Using PBEsol in ABINIT 10.8.3, we look for the pressure that brings the product of resistivity and mean free path of MoC (WC type) to 15.623 ×10⁻¹⁶ Ω m², allowing a tolerance of 0.020 ×10⁻¹⁶ Ω m². No settings other than 0, 5, 10, 15 and 20 GPa were considered in the runs.

At 0 GPa, the initial run returns 16.117 ×10⁻¹⁶ Ω m².

Starting from an end setting, the search obtained a value above the target, so only settings on the opposite side remain under consideration. Of these, 5 GPa is taken next and gives 15.962 ×10⁻¹⁶ Ω m².

The last two runs, joined by a straight line, point to roughly 15.9 GPa. At 15 GPa, the closest setting available, the value is 15.711 ×10⁻¹⁶ Ω m².

Fitting a straight line to the last two results gives an estimate of about 18.5 GPa. The nearest available choice is 20 GPa, where the calculation returns 15.635 ×10⁻¹⁶ Ω m².

That result is close enough to the target, so no further runs are needed. In total the search took four runs.